Goal: find the pressure that brings the maximum zone-centre phonon frequency without LO shift of Sn3Se2S (P-3m1) to 208.1 cm⁻¹ within 0.5 cm⁻¹, using MACE-MPA-0 calculations in MACE. The settings open to me are 0, 1.5, 3 and 4.5 GPa. Nothing in between can be run.

Starting point: 4.5 GPa, with a result of 210.7 cm⁻¹. The first run was at the end of the setting range, and its value was too high. With only one direction left, I moved to 3 GPa, which gave 207.9 cm⁻¹. The result is within tolerance of the target, so no further runs are needed. Total: two runs. If I interpolate between the runs, 208.1 cm⁻¹ itself would fall at about 3.11 GPa.